### Identification of a crystal with a specified electronic permittivity among crystals that contain zirconium

This section describes a search among 10 crystals that contain zirconium for an electronic permittivity of 5.5, with a tolerance of 0.1. Calculations are performed with PBE in VASP, one candidate at a time. The minimum direct gap of each candidate, known from earlier calculations, is listed below.

```
candidate   structure  minimum direct gap (eV)
Mg2ZrO4        spinel                    4.730
ZrHfTi2O8        C222                    2.208
ZrTiO4       P2_12_12                    2.664
ZrHfSn2O8         I-4                    2.990
NaZrTiBiO6         Cm                    3.186
BaSrZr2O6        Imm2                    3.552
ZrSnPb2O6        P4mm                    2.517
Zr3GeO8          Cmmm                    2.257
Zr2HfSiO8         I-4                    4.157
Zr2SiGeO8        Cmm2                    2.467
```

Earlier results for crystals that contain zirconium show that those with a larger minimum direct gap mostly have a lower electronic permittivity. This is used to guide the choice of candidates.

As the first candidate, Zr3GeO8 is calculated, and its electronic permittivity comes out as 5.1.

The last result falls short of the target. A candidate with a smaller minimum direct gap is therefore calculated: ZrHfTi2O8 (2.208 eV), which yields 5.5.

The target is thereby met within the tolerance, and this crystal is taken as the one looked for.